Exercise: the pressure that gives Li8PtO6 (R-3) a chosen lattice parameter a

Problem: for Li8PtO6 (R-3), which pressure brings the lattice parameter a to 5.40 Å within 0.01 Å? Each trial is a PBEsol calculation in SIESTA 5.4.2. The search is restricted to 0, 2.5, 5 and 10 GPa, since no other settings can be run.

Run 1, at 0 GPa, gives 5.43 Å.

With the value too high and given that pressure usually shortens the lattice parameters, the search moves to 5 GPa. Result: 5.36 Å.

By a straight line through the last two runs, the target lies at about 2.1 GPa. Running 2.5 GPa, the closest available, yields 5.40 Å.

Close enough to 5.40 Å, within the tolerance. Done.